## The pressure at which PF3 (P6_3) reaches a target change in volume per atom

Target: a change in volume per atom of -13.0 % for PF3 (P6_3), within 0.6 %, reached by adjusting the pressure. Method: rev-vdW-DF2, in Quantum ESPRESSO. Within this protocol, a run can be made at each of 1, 2, 3 and 4 GPa, and at no setting outside this list.

A first calculation at 2 GPa returns -19.0 %.

The result falls short of the target. With only one run the direction is unclear, so 4 GPa is tried as a second point and gives -25.9 %.

Assuming a straight-line dependence through the last two runs, the target would be met at about 0.3 GPa. At 1 GPa, the nearest available setting, the result is -13.1 %.

The result lies close enough to the target of -13.0 %, and the search stops after three runs.